Problem: at which pressure does the density of AlGa3P4 (R3m) reach 3.831 g/cm³, within 0.010 g/cm³? We answer this with PET-OMat-S calculations in UPET. Calculations are available only at the following settings: 0, 1.5, 3, 4.5 and 6 GPa.

At 1.5 GPa, the first result is 3.649 g/cm³. Physics tells us that pressure raises the density. With the current value too low, the search moves to 4.5 GPa, which gives 3.773 g/cm³. The linear estimate from the last two runs is about 5.9 GPa. Taking the nearest setting, 6 GPa, we find 3.830 g/cm³. That value lies close enough to the target of 3.831 g/cm³, and the search stops after three runs.